## Electron affinity as a selection criterion within films that contain oxygen

The question here is which of 11 films that contain oxygen has an electron affinity of 4.075 eV, within 0.080 eV. The electron affinity was calculated with PBE in VASP, for one candidate at a time. From earlier calculations, the band gap of each candidate is known. We list these values here.

| candidate | crystal structure | film | band gap (eV) |
|---|---|---|---|
| LaTiTaO6(11-20) | P312 | 10.5 Å | 2.8 |
| HfTiO4(100) | P-42_1m | 4.8 Å | 3.6 |
| AlInCu2O4(11-20) | P-3m1 | 4.7 Å | 0.4 |
| ScGaO3(11-20) | R-3 | 5.2 Å | 2.8 |
| MnZnTeO(11-20) | P3m1 | 5.9 Å | 0.7 |
| MgZnCdO3(001) | – | 9 Å, Cd at the surface | 0.2 |
| MgZnCd2S2O2(110) | Amm2 | 7.0 Å | 1.5 |
| YZnAsO(100) | P4/nmm | 4.0 Å | 1.0 |
| MgGeO3(0001) | R-3 | 9.3 Å | 3.6 |
| MgTiCu2O4(010) | C2/m | 7.6 Å | 0.6 |
| Li2O(110) | antifluorite | 11.5 Å | 3.4 |

For films that contain oxygen, earlier results indicate that the electron affinity is mostly smaller where the band gap is larger. The choice of candidates follows this trend.

The search begins with MgGeO3(0001). Its electron affinity is 2.155 eV. This is below the target, so we turned to MnZnTeO(11-20), whose band gap of 0.7 eV is smaller. Its result is 4.109 eV. With this result, the crystal is identified after two runs.